This search looks for the pressure that gives Ge2Pb5C3 (P3m1) a lattice parameter a of 3.648 Å, within 0.004 Å. All runs use MACE-MPA-0 in MACE. The available settings are 0, 1.5, 3 and 4.5 GPa. No others can be run.

Starting point: 0 GPa. Result: 3.733 Å. Current value: too high. Since pressure usually shortens the lattice parameters, the search moves toward 1.5 GPa. The run at 1.5 GPa gives 3.702 Å.

By a straight line through the last two results, the target lies near 4.1 GPa. 4.5 GPa is the closest setting available. It yields 3.649 Å. This is within the tolerance. The search ends here.